Using VASP 6.6.1 with PBEsol, we search for the strain along [010] under uniaxial stress at which the mean nearest-neighbour distance of ZnSiN2 (Pna2_1) equals 1.810 Å within 0.001 Å. Calculations are possible at -3, -2, -1 and 0 %, but not at any setting in between.

We start at 0 %, which gives 1.815 Å.

The current value is too high, and stretching a crystal usually moves its atoms apart. This points towards −2 %, where the result is 1.807 Å.

A straight line through the last two runs reaches the target at about −1.2 %. The nearest available setting is −1 %, which gives 1.811 Å.

As this falls within the tolerance, we stop the search, having made three runs in total.